# Finding a crystal with a given volume per atom among crystals of space group P-6m2

Using optB88-vdW in CP2K, we calculate the volume per atom of 10 crystals of space group P-6m2 one at a time until we find one that reaches 22.02 Å³ within 0.70 Å³.

The mean atomic mass of each candidate is known beforehand and is listed below.

| candidate | mean atomic mass (u) |
|---|---|
| TaWS4 | 82 |
| TaReSe4 | 114 |
| TaW3Te2Se6 | 122 |
| ZnPbTe2 | 132 |
| WMoTe4 | 132 |
| ReSnSe4 | 103 |
| HfVN2 | 64 |
| TaMoN2 | 76 |
| TaWAs2Cl2 | 98 |
| WMoSe4 | 99 |

Earlier results for crystals of space group P-6m2 show that those with a higher mean atomic mass mostly have a larger volume per atom, and this guides our choice among the candidates. We start with WMoTe4, whose volume per atom comes out as 27.26 Å³. Since the result is too high, TaW3Te2Se6 comes next. Its mean atomic mass of 122 u is lower. The calculation gives 23.10 Å³. By a linear estimate from the last two results, the target should lie at a mean atomic mass of about 119 u. The candidate left that comes nearest is TaReSe4, with 114 u, and its result is 21.99 Å³. That falls within the tolerance, so the search ends here with this crystal after three runs.